### Setting the volume per atom of SiGe7 (Pmm2) by biaxial strain in the (001) plane

The task is to determine the biaxial strain in the (001) plane that brings the volume per atom of SiGe7 (Pmm2) to 24.087 Å³ within 0.030 Å³. All runs use GFN1-xTB in tblite 0.8.0. The accessible settings are limited to -0.5, 0, +0.5 and +1 %.

At +1 %, the first result is 24.319 Å³.

The current value is too high. Since stretching a crystal usually gives it more volume, the next run uses 0 %. It gives 24.012 Å³.

Between 0 % and +1 % the result crosses the target. The run at +0.5 % gives 24.164 Å³.

The results for the adjacent settings 0 % and +0.5 % enclose 24.087 Å³, yet each lies outside the tolerance. The closest result belongs to 0 % and amounts to 24.012 Å³. Joining the two results by a straight line gives an estimate of about +0.25 % for the target.